Which strain along [010] under uniaxial stress brings the uniaxial stress of SrCuO2 (Cmcm) to a set value

We look for the strain along [010] under uniaxial stress that brings the uniaxial stress of SrCuO2 (Cmcm) to 2.163 GPa, allowing a deviation of 0.300 GPa. The runs are HISS calculations carried out in the unnamed code. Here the available settings are -2, -1, +1 and +2 %, and results exist for no others.

A first calculation at +2 % yields 2.748 GPa. We know that more stretching needs more tensile stress. With the value so far too high, this tells us to continue with +1 %, and that run yields 1.398 GPa. No available setting meets the tolerance. The settings +1 % and +2 % are neighbours and their results bracket 2.163 GPa, but both miss it by too much. The best we can offer is +2 %, which gives 2.748 GPa, while linear interpolation between the two places the target at roughly +1.6 %.